To find out which biaxial strain in the (110) plane gives Ru2SiGe (P4/mmm) an in-plane stress of 3.5 GPa, within 0.8 GPa, we carry out a series of PBEsol calculations in VASP. Calculations are available only at the following settings: -2, -1, +1 and +2 %.

A first calculation at -2 % yields -9.1 GPa.
The value so far is too low. Since more stretching needs more tensile stress, the next setting to try is -1 %, which gives -4.2 GPa.
From a linear estimate based on the last two runs, the target should be reached near +0.6 %. The closest setting we can use is +1 %, and it yields 3.5 GPa.
The result lies within the tolerance of the target value, so no further runs are needed.